**Finding the biaxial strain in the (0001) plane that gives SiGe2Sn (R3m) its target density**

Goal: find the biaxial strain in the (0001) plane at which the density of SiGe2Sn (R3m) reaches 4.544 g/cm³, within 0.010 g/cm³. We run PBE calculations in GPAW 26.7.0. The setup allows runs at 0, +1, +2 and +3 % and at no other settings.

The run at 0 % gives 4.693 g/cm³. The current value is too high. Because stretching a crystal usually lowers its density, the search continues with +1 % and gets 4.619 g/cm³.

A straight line through the last two runs reaches the target at about +2.0 %. The nearest available setting is +2 %, and it gives 4.546 g/cm³. This meets the target of 4.544 g/cm³, so no further runs are needed.